### MgS (P6_3mc): pressure required for a given band gap

Task: find the pressure that brings the band gap of MgS (P6_3mc) to 3.59 eV (tolerance 0.02 eV). Method: WC, program: GPAW. The structures used here are those relaxed with PBEsol. Only the following settings are available for calculation: 0, 1.5, 3, 4.5 and 6 GPa.

The first run, at 4.5 GPa, gives 3.63 eV. Since the value exceeds the target and one run gives no direction, the next run is at 3 GPa. The result is 3.53 eV. The search ends without a match. The neighbouring settings 3 GPa and 4.5 GPa give results on either side of 3.59 eV, and both lie outside the tolerance. The nearer of the two is 4.5 GPa (3.63 eV). Linear interpolation places the target at about 3.9 GPa.